We look for the share of As replaced by P that brings the mean nearest-neighbour distance of Ga3CuAs2Te2 (P-4m2) to 2.447 Å within 0.002 Å, using r2SCAN in VASP 6.6.1. Runs are possible at 0, 25, 50, 75 and 100 %, and at no other setting.

We begin with 50 %. The result is 2.460 Å. This exceeds the target, and one point cannot tell the direction. A second run at 0 % gives 2.501 Å.

A linear estimate puts the target at about 66 %. The closest available setting is 75 %, which yields 2.453 Å. The last step went the right way but not far enough, so we go on to 100 %. It gives 2.448 Å. We accept this result, since it falls within the tolerance around the target 2.447 Å. The search ends after four runs.